Calculations with SevenNet-0 in SevenNet 0.13.0 were used to find at which strain along [001] under uniaxial stress the mean nearest-neighbour distance of W2MoO9 (Cmmm) came to 1.922 Å, within 0.002 Å. At no setting other than -1.5, 0, +1.5 and +3 % was a run possible.

At 0 %, the starting point, the result was 1.926 Å. The value so far was too high. Since stretching a crystal usually moves its atoms apart, the next run used -1.5 %, which gave 1.914 Å. The results for the neighbouring settings -1.5 % and 0 % lay on either side of 1.922 Å, and both were outside the tolerance. The closest was 1.926 Å, obtained with 0 %. Interpolating linearly between the two results gave about -0.5 % for the target.